Calculations with PBEsol in Quantum ESPRESSO are used to determine the strain along [0001] under uniaxial stress at which TiNbN2 (P-6m2) attains a volume per atom of 9.940 Å³, to within 0.009 Å³. The search is confined to the settings 0, +1, +2 and +3 %, since these are the only ones at which a run can be made.

At 0 %, the starting point, the result is 9.885 Å³. It is known that stretching a crystal usually gives it more volume. With the current value too low, this fixes the side on which the search must continue, and the run with +1 % returned 9.946 Å³. With this value inside the tolerance, the search comes to an end.